Density of TiN (rock salt) as a function of biaxial strain in the (001) plane

Calculations with MEAM in LAMMPS 22 Jul 2025 were used to find the biaxial strain in the (001) plane giving TiN (rock salt) a density of 5.646 g/cm³, within 0.020 g/cm³. Runs were possible only at the following settings: -3, -1.5, 0, +1.5 and +3 %.

A first run at +1.5 % gave 5.261 g/cm³.
Because stretching a crystal usually lowers its density and the value so far was too low, the setting -1.5 % was tried next. It gave 5.510 g/cm³.
The last two runs, joined by a straight line, met the target near -3.1 %. The next run used -3 %, as near as was available, and gave 5.639 g/cm³.
That met the target of 5.646 g/cm³ within the tolerance, so the search stopped.